For VW2CN2 (Cm), the question is which biaxial strain in the (010) plane brings the mean nearest-neighbour distance to 2.156 Å, within 0.004 Å. Runs with PBEsol in Quantum ESPRESSO 7.5 settle it. For this question the available settings are -3, -1.5, 0, +1.5 and +3 %, and the answer must be drawn from among them.

We begin at 0 % and obtain 2.116 Å. The value so far is too low. Since stretching a crystal usually moves its atoms apart, the next setting lies on the side that corrects this, and it is +3 %. It gives 2.157 Å. With this result inside the tolerance, the search is complete. It took two runs. An interpolation between the runs places the exact value of 2.156 Å at about +2.93 %.